**Finding the pressure at which SiSn (wurtzite) has a desired lattice parameter c**

The aim was to find the pressure at which SiSn (wurtzite) attained a lattice parameter c of 6.850 Å within 0.006 Å. Calculations were performed with PET-MAD-S 1.6+D3(BJ) in UPET 0.3.1. Only the settings 0, 1, 2 and 4 GPa were available for the calculations.

The first run, at 0 GPa, gave 6.978 Å. Because pressure usually shortens the lattice parameters and the last result was too high, the search proceeded to 1 GPa. This run gave 6.943 Å. A linear estimate from the last two runs placed the target near 3.7 GPa. The run at 4 GPa, the closest available setting, yielded 6.852 Å. The result was accordingly accepted as matching the target of 6.850 Å, and the search was stopped.